# Matching a minimum direct gap within crystals that contain aluminium

The goal is to find, among 9 crystals that contain aluminium, one with a minimum direct gap of 3.57 eV ± 0.10 eV. Each candidate is calculated with LDA in GPAW. Structure relaxation was done earlier, with r2SCAN.

For all candidates, the mean atomic mass is known in advance:

```
candidate    structure  mean atomic mass (u)
AlInCdTe2S2         C2                  81.9
AlGa3As3P         Amm2                  61.5
Al4GeO8           C2/m                  23.7
Lu2AlGaO6           Cm                  54.3
AlCuO2        P6_3/mmc                  30.6
AlGaPN          Pmc2_1                  35.4
AlIn3N4          P-43m                  53.4
AlAg2BS4           I-4                  47.7
AlGaInP3            Cm                  50.7
```

Previous results for crystals that contain aluminium show mean atomic mass and minimum direct gap moving in opposite directions in most cases, with a higher mean atomic mass usually paired with a smaller minimum direct gap. This guides the selection.

The first candidate is AlAg2BS4, with a minimum direct gap of 2.02 eV. Too low. The next candidate, Al4GeO8, has a lower mean atomic mass of 23.7 u and gives 4.00 eV. Joining the last two results by a straight line gives a mean atomic mass of about 28.9 u. AlCuO2, with 30.6 u, is nearest among those left and yields 2.73 eV. The search ends here without a match. The results so far and the search rule put the wanted crystal at a mean atomic mass between 23.7 u and 30.6 u, but none of the untried candidates falls in that range. The closest result was that of Al4GeO8, at 4.00 eV.